At which strain along [1-100] under uniaxial stress does the minimum direct gap of ScAlInN3 (P3m1) come to 1.85 eV, within 0.02 eV? This was determined from LDA calculations performed in GPAW 26.7.0. Runs are available at -4.5, -3, -1.5 and 0 % and at no other settings.

At -3 %, the initial run gave a value of 1.97 eV. The value is too high, and one point alone does not indicate the direction of the trend. A second run at -4.5 % gave 1.84 eV. With this value inside the tolerance, the search was concluded. Interpolating between the runs, exactly 1.85 eV would be reached at about -4.38 %.